A crystal with a target longitudinal speed of sound from a set of crystals that contain gallium

Which of 12 crystals that contain gallium has a longitudinal speed of sound of 5.518 km/s within 0.100 km/s is determined by PBEsol calculations in VASP 6.6.1, one candidate at a time.

The candidates, with their known mean atomic mass:

```
candidate   structure  mean atomic mass (u)
LaGaO3           Imma                  51.3
AlGa2In3P6       C222                  58.1
GaIn3SbP3        Amm2                  78.6
AlGa2Ag3S6       P31c                  56.9
AlGa4P5           R3m                  46.1
Al5GaAs3P3       P3m1                  43.5
Ga2O3            R-3c                  37.5
Sr2GaSbO6       Fm-3m                  46.3
ScAlGaN3         I4mm                  30.6
GaCd3N          Pm-3m                  84.2
Ga4AsP3         P-43m                  55.8
Ga2AsN          P-4m2                  57.1
```

In crystals that contain gallium, earlier results link a higher mean atomic mass mostly to a lower longitudinal speed of sound. This trend guides which candidate comes next.

1. The longitudinal speed of sound of Ga2O3, the first candidate, comes out as 7.349 km/s.
2. This is too high, so a crystal with a higher mean atomic mass is next: Ga2AsN, at 57.1 u. It gives 5.454 km/s.

This is within tolerance of the target, 5.518 km/s, so this crystal is the one sought. The search took two runs.